To find out at which biaxial strain in the (10-10) plane the density of Si3Sn2C5 (R3m) equals 4.960 g/cm³ within 0.020 g/cm³, a series of PBEsol runs was made in VASP. Keep in mind that results exist only at 0, +1, +2 and +3 %.

The search begins at +2 %, with a result of 4.918 g/cm³. So far the result is too low. We know that stretching a crystal usually lowers its density, so the search moves to 0 %. That run gives 5.072 g/cm³. A straight line through the last two runs reaches the target at about +1.5 %. The nearest available setting is +1 %, which gives 4.994 g/cm³. The results for +1 % and +2 % bracket the target of 4.960 g/cm³, and there is no setting between them. Neither is within the tolerance, so the search stops without a match. The nearest result is 4.994 g/cm³, from +1 %. Connecting the two results by a straight line, the target is met at about +1.4 %.